## Finding the biaxial strain in the (010) plane that gives NiAg2Pd (Pmmm) the wanted volume per atom

Here we search for the biaxial strain in the (010) plane that gives NiAg2Pd (Pmmm) a volume per atom of 15.717 Å³, within 0.020 Å³. Each run is a calculation with SevenNet-l3i5 in SevenNet. The available settings are -0.8, 0, +0.8 and +1.6 %, and runs can only be done at these values.

For a start, we try 0 %, which gives 15.759 Å³.

Our result is too high, so we need to move the setting. We know that stretching a crystal usually gives it more volume. That points us to −0.8 %, which gives 15.662 Å³. Between −0.8 % and 0 % there are no other settings to try, and the target of 15.717 Å³ falls between their results. Neither result is within the tolerance, though. The best we have is 0 %, at 15.759 Å³. A straight-line estimate puts the target at about −0.35 %.